Target: a maximum atomic spin moment of 2.8 μB, within 0.2 μB. Candidates: 14 crystals that contain silicon. Method: PBE+U in VASP 6.6.1, one candidate per run.

Earlier calculations provide the following values of volume per atom.

| candidate | structure | volume per atom (Å³) |
|---|---|---|
| Co2Si2O7 | C2/c | 11.65 |
| Fe6SiO8 | P6_3mc | 15.19 |
| Rb3FeSi2O7 | C2/c | 18.22 |
| Eu4Al2Si3 | P6_3/mmc | 25.60 |
| LiGd2SiGe2 | Pnnm | 21.03 |
| Eu6Si5C2 | Pmmn | 24.56 |
| Gd2Re3Si2Ge2 | P2_1/c | 17.17 |
| NiAg2Si2O6 | Fdd2 | 13.91 |
| Li2Gd2SiGe | Pmmn | 20.52 |
| CdFeSi2O6 | C2/c | 12.01 |
| Gd2RhSi3 | P6_3/mmc | 19.64 |
| Ba2CoSi2O7 | P-42_1m | 15.65 |
| CoAgSi2O6 | C2/c | 11.73 |
| FeCo3Si2O8 | Imma | 10.20 |

The choice follows a trend from earlier results for crystals that contain silicon: where the volume per atom is larger, the maximum atomic spin moment is mostly larger.

A first calculation, for NiAg2Si2O6, gives 1.8 μB. Since this is too low, a crystal with a larger volume per atom is taken next: Ba2CoSi2O7, with a volume per atom of 15.65 Å³, which gives 2.7 μB. This is the crystal sought. In total, two runs were made.